A maximum zone-centre phonon frequency without LO shift of 163 cm⁻¹, within 9 cm⁻¹, is the target of this search among 9 crystals of space group R3m. For each candidate, the maximum zone-centre phonon frequency without LO shift is obtained from a separate PET-MAD-S 1.6+D3(BJ) calculation in UPET. The bulk modulus of each candidate, known from earlier calculations, is listed below.

\begin{tabular}{lr}
\hline
candidate & bulk modulus (GPa) \\
\hline
AlGa4As5 & 66.8 \\
BiSbTe3 & 28.4 \\
Cd2TeSe & 43.8 \\
Al2GaIn2P5 & 75.2 \\
GaSe & 32.8 \\
Zn2TeSe & 55.4 \\
GaCuTeS & 60.2 \\
Hg2TeSe & 43.6 \\
Al4SbAs3 & 64.9 \\
\hline
\end{tabular}

Among crystals of space group R3m, earlier results show that the maximum zone-centre phonon frequency without LO shift is mostly higher where the bulk modulus is higher. The candidates are chosen with this in mind.

The search starts with Al4SbAs3, which gives 381 cm⁻¹. This result is above the target, so a crystal with a lower bulk modulus is taken next: GaSe, whose bulk modulus is 32.8 GPa. It gives 305 cm⁻¹. A lower bulk modulus is sought in the next candidate because the last result lies above the target. This leads to BiSbTe3, with 28.4 GPa, which gives 169 cm⁻¹. The target is thereby met within the tolerance, and this crystal is taken as the one looked for.